Goal for BiSb3Te2Se4 (single layer): find the share of Se replaced by S at which its band gap reaches 0.956 eV, within 0.010 eV. We calculate this with PBE in VASP 6.6.1. The available settings are limited to 0, 25, 50, 75 and 100 %, and the answer must be sought among these.

We started at 0 % and got 0.817 eV.

Since the first run already used an extreme setting and its value was too low, the search can only move one way. 50 % is next and gives 0.950 eV. That matches 0.956 eV within the tolerance. Search finished.